For SiGe (wurtzite), we search for the biaxial strain in the (11-20) plane that yields a volume per atom of 21.62 Å³ within 0.07 Å³, running Tersoff calculations in LAMMPS. Only the settings -2.4, -1.2, 0, +1.2 and +2.4 % enter the calculations, so the answer must come from among them.

A first run at 0 % returns 21.27 Å³. The value so far is too low. Since stretching a crystal usually gives it more volume, the search moves to +1.2 %, which gives 21.64 Å³. With this result inside the tolerance, the search concludes. Interpolating between the runs, we expect exactly 21.62 Å³ at about +1.14 %.